The question was at which pressure the elastic constant C11 of LiCl (rock salt) reached 113.7 GPa, within 3.0 GPa. We answered it with PBE calculations in Quantum ESPRESSO 7.5. We could run the calculations at 0, 2.5, 5 and 7.5 GPa and at no other settings.

At 0 GPa, the first run gave 51.9 GPa.

The first run had used the setting at one end of the range. Its result was too low. Only settings on one side were left. The next was 5 GPa. It gave 94.2 GPa.

We drew a straight line through the last two results. It hit the target near 7.3 GPa. We ran the closest setting, 7.5 GPa, and got 114.2 GPa.

The target was 113.7 GPa, and this result fell within the tolerance. The search ended.

For reference, every run is listed below in the order it was made.

```
pressure (GPa),C11 (GPa)
0,51.9
5,94.2
7.5,114.2
```